### Search over biaxial strain in the (0001) plane for a wanted mean nearest-neighbour distance of KLaS2 (R-3m)

For KLaS2 (R-3m), the biaxial strain in the (0001) plane was sought at which the mean nearest-neighbour distance equals 3.02 Å, within 0.01 Å. The answer was obtained from PBEsol calculations in VASP. Runs can only be carried out at the following settings: 0, +1.5, +3 and +4.5 %.

At 0 %, the first run gave 2.97 Å. The run so far gave a value that is too low, and stretching a crystal usually moves its atoms apart. This points towards +3 %, which was run next and gave 3.00 Å.

A straight line through the last two results gives about +5.0 % for the target. The nearest available setting is +4.5 %, which gave 3.02 Å. With this result the target of 3.02 Å is reached within the tolerance, and the search was ended after three runs.